The question is simple to state: what biaxial strain in the (110) plane gives Sr2HfTiO6 (I4/m) a band gap of 2.55 eV, to within 0.01 eV? Calculations with LDA in VASP provide the answer. All structures come from an earlier relaxation with PBEsol. I can only run the calculation at the following settings: 0, +1, +2 and +3 %.

I begin at 0 %, which gives 2.67 eV. Since I began at an extreme setting and the value was too high, every remaining candidate lies on one side of it. I therefore move to +1 % and obtain 2.61 eV. If I draw a straight line through the last two results, it meets the target near +2.0 %. I run the closest available setting, +2 %, and obtain 2.55 eV. This is within the tolerance, so the search ends here.